The question is this. Which of 14 films with (11-20) faces has a surface energy of 2.77 J/m², within 0.10 J/m²? The surface energy is calculated for one candidate at a time, with PBEsol in VASP. The mean nearest-neighbour distance of each candidate is known from earlier calculations. The values are listed below.

| candidate | crystal structure | film | mean nearest-neighbour distance (Å) |
|---|---|---|---|
| Zr2Hf2C3N(11-20) | R-3m | 6.5 Å | 2.136 |
| AlGa2In2P5(11-20) | R3m | 4.0 Å | 2.333 |
| CdTe(11-20) | wurtzite | 6.9 Å | 2.765 |
| BN(11-20) | wurtzite | 3.8 Å | 1.458 |
| Cd5SeS4(11-20) | R3m | 8.3 Å | 2.486 |
| CdSnBiSb(11-20) | R3m | 4.7 Å | 2.774 |
| HfBe2(11-20) | P6/mmm | 5.6 Å | 2.305 |
| Al2In3As3P2(11-20) | R3m | 8.3 Å | 2.455 |
| Pt2Te2SeS(11-20) | P3m1 | 5.8 Å | 2.470 |
| BaAgAs(11-20) | P6_3/mmc | 9.1 Å | 2.774 |
| Ga3In2SbAs4(11-20) | R3m | 8.4 Å | 2.497 |
| Al3SbAs2(11-20) | P3m1 | 4.1 Å | 2.444 |
| MgFeO2(11-20) | R-3m | 5.9 Å | 1.998 |
| GaInP2(11-20) | R3m | 7.9 Å | 2.316 |

We draw on earlier results for films with (11-20) faces. In these, a larger mean nearest-neighbour distance usually comes with a lower surface energy. The search is guided accordingly.

The starting candidate is Pt2Te2SeS(11-20). The value obtained is 0.87 J/m².

The result lies below the target. We therefore turn to a crystal with a smaller mean nearest-neighbour distance: MgFeO2(11-20), at 1.998 Å. Its value is 1.72 J/m².

Too low. We move to a smaller mean nearest-neighbour distance and select BN(11-20), with 1.458 Å. There the value is 2.85 J/m².

This crystal meets the requirement, and the search ends.